Locating the pressure that yields a desired minimum direct gap for Zn2SeS (R3m)

At which pressure does the minimum direct gap of Zn2SeS (R3m) reach 2.153 eV, within 0.010 eV? We answer this with r2SCAN calculations in GPAW. No setting other than 0, 1.5, 3 and 4.5 GPa can be sampled.

The search begins at 0 GPa, with a result of 2.074 eV.

The first run used a setting at one end of the available range and gave a value below the target, so only settings on one side remain. The next run, at 1.5 GPa, gives 2.155 eV. The result is close enough to the target of 2.153 eV, so no further runs are needed.